We want the pressure at which CeO2 (fluorite) has a volume per atom of 12.977 Å³, to within 0.020 Å³. The runs use MS2 in VASP. The available settings are 0, 2, 4 and 6 GPa. There are no runs at any other setting.

First run, at 0 GPa: 13.223 Å³. Current value: too high. The physics says that pressure lowers the volume per atom, so the next setting is 2 GPa, and it yields 13.090 Å³. A straight line through the last two runs reaches the target at about 3.7 GPa. The nearest available setting is 4 GPa, which gives 12.964 Å³. That is close enough to 12.977 Å³, within the tolerance, so the search ends after three runs.